The question here is which biaxial strain in the (0001) plane brings the volume per atom of TiTa8AlC6 (P-6m2) to 13.035 Å³, with a tolerance of 0.030 Å³. The runs were done with MACE-MPA-0 in MACE. We can run the calculations at -1.2, 0, +1.2 and +2.4 %, and at no other settings.

Starting at +2.4 %, we get 13.220 Å³. The value so far is too high. Since stretching a crystal usually gives it more volume, the next run uses 0 %, which gives 12.855 Å³.

From the last two runs, a linear estimate places the target at about +1.2 %. At +1.2 %, the nearest available setting, we obtain 13.035 Å³. This result is close enough to 13.035 Å³, so we stop here.